For Ga4In4Se7S (Pm), the band gap is to be brought to 0.88 eV within 0.02 eV by choosing the strain along [010] under uniaxial stress. Runs use r2SCAN+D3(BJ) in VASP. No setting other than -2.4, -1.2, 0, +1.2 and +2.4 % can be run.

At 0 %, the first calculation gives 0.94 eV.

That is too high, and one run does not show which way to go. A second run at -2.4 % gives 1.13 eV.

Drawing a straight line through the last two results puts the target near +0.8 %. At +1.2 %, the nearest available, the value is 0.85 eV.

The search ends without a match. 0 % and +1.2 % are neighbours among the available settings, and their results bracket 0.88 eV, yet both fall outside the tolerance. The closer one is +1.2 %, with 0.85 eV. Linear interpolation puts the target at about +0.8 %.